For HfTiSi2Ge2 (F222), the biaxial strain in the (001) plane is sought at which a density of 7.07 g/cm³ is obtained, with a tolerance of 0.03 g/cm³. All runs were carried out with PBE in CP2K. The settings accessible to the calculations are restricted to -2.4, -1.2, 0, +1.2 and +2.4 %.

Starting at 0 %, the calculation yields 7.27 g/cm³. Because stretching a crystal usually lowers its density, and the current value is too high, the search was moved to +1.2 %. There, 7.13 g/cm³ was obtained. Although the last step was in the correct direction, it was too small. A run at +2.4 %, further along, yields 7.00 g/cm³. No setting was found within the tolerance. The target, 7.07 g/cm³, falls between the values for the neighbouring settings +1.2 % and +2.4 %, of which +1.2 % comes closest with 7.13 g/cm³. A straight line between them gives the target at approximately +1.8 %.